Among 9 crystals of space group R-3m, a crystal with a band gap within 0.09 eV of 1.13 eV is sought. Each candidate is calculated in turn with PBE, using VASP 6.6.1. Earlier calculations give the formation energy for every candidate, as shown in the following table.

```
candidate    formation energy (eV/atom)
Cs4TaBiCl12                     −1.6515
Fe3Co3S8                        −0.4151
Rb2CdSe2O6                      −1.2850
Al3Cu                           −0.0627
NaYS2                           −1.8659
CaHgI2F2                        −1.6692
Y2Zn17                          −0.2359
TiTa                             0.1398
Cs4NbGaBr12                     −1.4018
```

The choice is guided by earlier results for crystals of space group R-3m, in which a higher formation energy mostly coincides with a smaller band gap.

The first candidate is Cs4NbGaBr12, with a band gap of 0.37 eV. Below the target, the search moves to a lower formation energy and takes NaYS2 (−1.8659 eV/atom). This gives 2.31 eV. Joining the last two results by a straight line gives about −1.5836 eV/atom as the formation energy for the target. Cs4TaBiCl12, with −1.6515 eV/atom, is nearest among those left and gives 1.13 eV. With a result inside the tolerance, this is the crystal sought, found after three runs.